Tuning the lattice parameter c of HfO2 (P4_2/nmc) through the pressure

The lattice parameter c of HfO2 (P4_2/nmc) is to be brought to 5.1751 Å, within 0.0050 Å, by choosing the pressure. Calculations use r2SCAN in the unnamed plane-wave code. Only the settings 0, 2, 4 and 8 GPa are available for calculation.

At 0 GPa, the first run yields 5.2033 Å. The last result was too high. The relevant physical fact is that pressure usually shortens the lattice parameters. Accordingly, 4 GPa was chosen next. This run gave 5.1527 Å. The last two runs, joined by a straight line, point to about 2.2 GPa. The closest available setting, 2 GPa, gives 5.1771 Å. The deviation from 5.1751 Å is within the tolerance. In total, the search took three runs.